Question: at which biaxial strain in the (001) plane does the density of Sr2NbAlO6 (P4/mmm) reach 5.239 g/cm³, within 0.010 g/cm³? Calculations with optB88-vdW in SIESTA 5.4.2 answer it. Runs are possible only at -1.6, -0.8, 0, +0.8 and +1.6 %.

A run at 0 % opens the search with 5.289 g/cm³.

The value so far is too high. Since stretching a crystal usually lowers its density, the next run uses +1.6 %. It gives 5.177 g/cm³.

The last two runs, joined by a straight line, point to about +0.71 %. The next run, at +0.8 %, the nearest available setting, gives 5.234 g/cm³.

The result is close enough to the target of 5.239 g/cm³. The search stops here.